We want the biaxial strain in the (110) plane at which YO (zinc blende) has a volume per atom of 18.252 Å³, to within 0.040 Å³. To find it we run PBE in SIESTA 5.4.2 at several settings. Only -2, -1, 0, +1 and +2 % are available as settings for a run.

A first calculation at 0 % yields 18.476 Å³.

Our last value was too high, and since stretching a crystal usually gives it more volume, we know where to look next. The run at −1 % gives 18.261 Å³.

This is close enough to the target of 18.252 Å³, and the search stops after two runs.